Target: a volume per atom of 11.02 Å³ for ZrHf2NbO8 (P-4m2), within 0.01 Å³, reached by adjusting the strain along [110] under uniaxial stress. Each run is an r2SCAN calculation in VASP. The available settings are limited to -1.5, -0.75, 0, +0.75 and +1.5 %.

First, 0 % is tried, giving 10.93 Å³. The value so far is too low. Since stretching a crystal usually gives it more volume, +1.5 % was run next. It gave 11.02 Å³. This is close enough to the target. The search was completed in two runs.